The goal is to find which of 11 crystals that contain indium has a band gap of 0.868 eV, within 0.030 eV. The band gap is calculated with PBE+D3(BJ) in GPAW, one candidate at a time. The next table shows one value per candidate. It is the formation energy, taken from earlier calculations.

```json
[
  {"candidate": "GaInBiF (P6_3mc)", "formation energy (eV/atom)": -0.546},
  {"candidate": "Ga4In4Se5S3 (Pm)", "formation energy (eV/atom)": -0.559},
  {"candidate": "InSb3Te4Se2 (Pm)", "formation energy (eV/atom)": -0.206},
  {"candidate": "GaIn5Se5S (Cm)", "formation energy (eV/atom)": -0.512},
  {"candidate": "In6Te5S (Cm)", "formation energy (eV/atom)": -0.312},
  {"candidate": "In8Se7S (P3m1)", "formation energy (eV/atom)": -0.499},
  {"candidate": "InBiSe3 (C2/m)", "formation energy (eV/atom)": -0.444},
  {"candidate": "Ga4In2Se3S3 (Cm)", "formation energy (eV/atom)": -0.600},
  {"candidate": "InAgSeS (P3m1)", "formation energy (eV/atom)": -0.303},
  {"candidate": "Ga7InTe3Se5 (P3m1)", "formation energy (eV/atom)": -0.437},
  {"candidate": "InAgI2Br2 (P2/m)", "formation energy (eV/atom)": -0.764}
]
```

Among crystals that contain indium, a higher formation energy mostly goes with a smaller band gap. This is known from earlier results. It helps us choose the next candidate.

1. The first candidate is Ga4In4Se5S3. Its band gap comes out as 0.641 eV.
2. The last result is below the target. So I looked for a lower formation energy. Ga4In2Se3S3 has a formation energy of -0.600 eV/atom and gives 0.855 eV.

This crystal meets the target. No further candidates need to be checked.